Finding the pressure that gives La2O3 (P-3m1) a target lattice parameter c

For La2O3 (P-3m1), we search for the pressure that gives a lattice parameter c of 6.020 Å within 0.020 Å, using PET-MAD-S 1.6 in UPET. A run is possible at 0, 2.5, 5, 7.5 and 10 GPa, and at no setting in between or beyond.

The search begins at 0 GPa, which gives 6.194 Å. The current value is too high, and pressure usually shortens the lattice parameters. The search therefore continues with 2.5 GPa, where it finds 6.097 Å.

A straight line through the two latest runs hits the target at roughly 4.5 GPa. At 5 GPa, the nearest available setting, the result is 6.021 Å. With this result inside the tolerance, the search is complete.

All runs mentioned above appear in the table below, from first to last.

| pressure (GPa) | c (Å) |
|---|---|
| 0 | 6.194 |
| 2.5 | 6.097 |
| 5 | 6.021 |